Screening crystals that contain copper by Fermi velocity

This search uses PBE+D3(BJ) in VASP 6.6.1 to calculate the Fermi velocity of 16 crystals that contain copper, one at a time, until one comes to 10.3 ×10⁵ m/s within 0.4 ×10⁵ m/s. Earlier calculations already give the mean nearest-neighbour distance of each candidate:

| candidate | structure | mean nearest-neighbour distance (Å) |
|---|---|---|
| CuSn2 | I4/mmm | 2.854 |
| ZnCuO2 | P3m1 | 1.956 |
| CuSe | wurtzite | 2.340 |
| CuSe | rock salt | 2.532 |
| InCuSeS | P3m1 | 2.393 |
| LiCu2 | P6/mmm | 2.403 |
| InCu | R-3m | 2.761 |
| CuI2 | P4/mmm | 2.593 |
| LiCuF2 | P4/mmm | 2.107 |
| Al2Cu | I4/mmm | 2.609 |
| AlCuSeO | R3m | 2.188 |
| CuHgBr2 | P-4m2 | 2.833 |
| CuO | rock salt | 2.103 |
| ScCuSbCl | R3m | 2.624 |
| CdCuO2 | P4/mmm | 2.070 |
| SrGaCu2 | R-3m | 2.611 |

For crystals that contain copper, earlier data suggest the mean nearest-neighbour distance and the Fermi velocity mostly rise together: a larger mean nearest-neighbour distance usually means a higher Fermi velocity. This steers the search.

The first candidate is ZnCuO2, with a Fermi velocity of 2.1 ×10⁵ m/s. Too low, so the next pick has a larger mean nearest-neighbour distance. That is ScCuSbCl, at 2.624 Å, and it comes out at 5.1 ×10⁵ m/s. The result is below the target. Moving to a larger mean nearest-neighbour distance, we try CuHgBr2 (2.833 Å), which gives 2.4 ×10⁵ m/s. The value for CuHgBr2 drifted away from the target despite its mean nearest-neighbour distance. So mean nearest-neighbour distance is not all that matters, and the search carries on. Since the value falls short, we turn to CuSn2, with a larger mean nearest-neighbour distance of 2.854 Å. The result is 10.2 ×10⁵ m/s. This crystal fits the target, and the search ends here.